Finding the biaxial strain in the (001) plane that gives ZnAl2O4 (spinel) a chosen band gap

Calculations with HSE06@PBE in GPAW are used to find the biaxial strain in the (001) plane at which the band gap of ZnAl2O4 (spinel) comes to 5.994 eV, within 0.020 eV. The atomic positions and cell shapes were taken from r2SCAN relaxations done beforehand. The available runs cover -2.4, -1.2, 0, +1.2 and +2.4 % and nothing in between.

The first run, at +2.4 %, gives 5.799 eV.

With the first run at an extreme setting already falling short, the search can move in one direction only. It continues with 0 % and obtains 5.992 eV.

This result falls inside the tolerance, and the search stops here.